For CdO (rock salt), the volume per atom should reach 13.289 Å³, within 0.060 Å³. The share of Cd replaced by Hg needed is found with PET-OMAD-S in UPET. Calculations are available only at 0, 25, 50, 75 and 100 %.

The first run, at 50 %, gives 13.543 Å³. This is too high, and one run does not show which way to go, so a second run follows at 75 %. It gives 13.818 Å³.

A linear estimate from the last two runs puts the target near 27 %. The closest available setting is 25 %, which gives 13.260 Å³. That is close enough to 13.289 Å³. The search needed three runs in all.